# Target electron affinity of SiO2 (rutile): determination of the required thickness of a film with (100) faces

At which thickness of a film with (100) faces does the electron affinity of SiO2 (rutile) come to 3.469 eV, within 0.010 eV? This is answered by HSE06@PBE calculations carried out in GPAW 26.7.0. All structures had been relaxed with PBE before the values were calculated. The settings available for runs are limited to 6.3, 10.6, 14.8 and 19 Å.

Starting at 6.3 Å, the result is 3.623 eV.

The opening run at the outermost setting gave too high a value. The search was accordingly continued on the only side left, with 10.6 Å, for which 3.463 eV was obtained.

This result lies within the tolerance of the target value, so no further runs were made.